Share of P replaced by As required for a given band gap of LiZnP (half-Heusler)

The share of P replaced by As is sought at which LiZnP (half-Heusler) has a band gap of 1.318 eV, with a tolerance of 0.030 eV. Calculations with HSE06@PBE in GPAW 26.7.0 decide the question. Crystal structures were relaxed beforehand with PBE. Only the settings 0, 25, 50, 75 and 100 % can be computed.

A first calculation at 25 % returns 1.703 eV. Result above target, direction unknown. Second run at 75 %: 1.552 eV. The last step moved in the right direction but not far enough, so the next run is at 100 %, further on. It gives 1.313 eV. The result lies within the tolerance, so the search ends here. Exact 1.318 eV: about 99.5 %, by interpolation between runs.